This search finds the biaxial strain in the (0001) plane that brings the maximum zone-centre phonon frequency without LO shift of Al2SbAs (R3m) to 356.70 cm⁻¹, with a tolerance of 0.60 cm⁻¹. All runs were done with LDA in GPAW. For this question, the choice is limited to -1.5, -0.75, 0, +0.75 and +1.5 %, since those are the only settings at which runs are possible.

A first calculation at −1.5 % returns 365.89 cm⁻¹.

Starting from an extreme setting, the first result was too high. Settings on that side are exhausted by definition, so we move inward to −0.75 %. The result there is 362.62 cm⁻¹.

A straight line through the last two runs reaches the target at about +0.61 %. The nearest available setting is +0.75 %, which gives 356.68 cm⁻¹.

This is acceptably close to the target of 356.70 cm⁻¹, so the search is complete.

The table below lists all runs described above, in the order in which they were made.

```
strain (%)	max. phonon at Γ, no LO shift (cm⁻¹)
-1.5	365.89
-0.75	362.62
0.75	356.68
```